Screening films with (110) faces for one particular ionisation energy

Which of 10 films with (110) faces has an ionisation energy of 4.88 eV, within 0.08 eV? The ionisation energy is calculated with WC in Quantum ESPRESSO, one candidate at a time. The geometries used here were relaxed in advance with PBEsol.

Previous work has computed the band gap for each candidate. The table collects these values.

```
candidate,crystal structure,film,band gap (eV)
Cs2PtBr6(110),–,"8 Å, Br at the surface",1.6
Si(110),diamond,"7.7 Å, H-capped",1.1
AlSb(110),zinc blende,17.4 Å,0.6
Zr3W2O10(110),–,"7 Å, W at the surface",0.3
Sc4AlN5(110),C2/m,8.8 Å,0.7
GaAlN2(110),–,"8 Å, Al at the surface",1.0
Y2Si2O7(110),C2/m,16.1 Å,4.3
SiO2(110),rutile,8.9 Å,3.5
ZrO2(110),–,"7 Å, Zr at the surface",3.3
Cs2PtI2Br4(110),–,"8 Å, I at the surface",0.9
```

Past calculations on films with (110) faces point to a trend. A larger band gap mostly comes with a higher ionisation energy. This guides the choice of candidates.

The first candidate is Cs2PtBr6(110). Its ionisation energy comes out at 6.36 eV.

The result is too high. The next pick is Zr3W2O10(110), with a smaller band gap of 0.3 eV. It returns 4.93 eV.

It lies within the tolerance, so this is the crystal that was sought. The search took two runs.